**Lattice parameter a of TaB2 (P6/mmm) as a function of share of Ta replaced by W**

We search for the share of Ta replaced by W that brings the lattice parameter a of TaB2 (P6/mmm) to 3.0882 Å within 0.0040 Å, using r2SCAN in VASP 6.6.1. We can run calculations only at 0, 33.3, 66.7 and 100 %.

At 100 %, the first run yields 3.0084 Å. The search opens at the extreme end of the range, and the result there is too low. That leaves settings on one side only. We run 66.7 % next and obtain 3.0580 Å. From the last two runs, a linear estimate gives about 46 %. The closest setting is 33.3 %, and it gives 3.0602 Å.

That moves toward the target but falls short, so we continue to 0 % and get 3.0908 Å. This is close enough to 3.0882 Å to meet the tolerance, so no further runs follow. Exactly 3.0882 Å falls at approximately 2.8 % when we interpolate between runs.